For Li2ZrMoO6 (R3), the shear strain between [11-20] and [0001] is varied until the mean nearest-neighbour distance comes to 1.9367 Å within 0.0008 Å. Method: PBE, program: Quantum ESPRESSO. Runs are possible only at the following settings: 0, +1.5, +3 and +4.5 %.

A first run at 0 % gives 1.9465 Å. Since the first run, at the outermost setting, came out too high, the search is confined to the settings on one side of it. The next run, at +3 %, gave 1.9363 Å. This meets the target of 1.9367 Å within the tolerance. No further runs were made. Interpolation between the runs puts the exact value of 1.9367 Å at about +2.88 %.